### Matching a wanted elastic constant C12 among crystals that contain bismuth

There are 13 crystals that contain bismuth to choose from. We want one with an elastic constant C12 of 106 GPa, give or take 5 GPa. Each candidate is calculated in turn with SevenNet-0 in SevenNet. Earlier calculations give the formation energy of each candidate. The table lists them.

```
candidate            formation energy (eV/atom)
AlBi3O6 (R3)                             −1.597
Mn2NiCuBiSb (P-4m2)                       0.044
NaYBi (I4/mmm)                           −0.490
LaAl2BiO6 (P4/mmm)                       −2.691
GaFe6Bi (P-6m2)                           0.077
CuBiC2O6 (R-3)                           −1.203
Sc2InBiN4 (P4/mmm)                       −0.583
LaGa2BiO6 (P-3m1)                        −2.057
Sc2PdPtBi2 (R3m)                         −0.895
Mg3Bi2 (Pn-3m)                           −0.107
La4BiSb (I4mm)                           −0.834
LuAl2BiO6 (P4/mmm)                       −2.608
NaBiTeSe (R3m)                           −0.658
```

For crystals that contain bismuth, earlier results point one way. When the formation energy is higher, the elastic constant C12 is mostly lower. That helps decide which candidate to try.

The first candidate is Mn2NiCuBiSb. Its elastic constant C12 comes out at 72 GPa. To bring the value up, we need a lower formation energy. NaBiTeSe has −0.658 eV/atom and gives 22 GPa. The result for NaBiTeSe moved away from the target, against the rule of thumb. So the formation energy is not all that counts. The search goes on. To bring the value up, we need a lower formation energy. LuAl2BiO6 has −2.608 eV/atom and gives 155 GPa. A linear estimate points to a formation energy near −1.890 eV/atom. The nearest remaining candidate is LaGa2BiO6, with −2.057 eV/atom. Its result is 123 GPa. Draw a straight line through the last two points. It reaches the target at a formation energy of roughly −1.764 eV/atom. AlBi3O6, at −1.597 eV/atom, is the closest match left. It gives 119 GPa. To bring the value down, we need a higher formation energy. CuBiC2O6 has −1.203 eV/atom and gives 107 GPa. This is the crystal the search was looking for.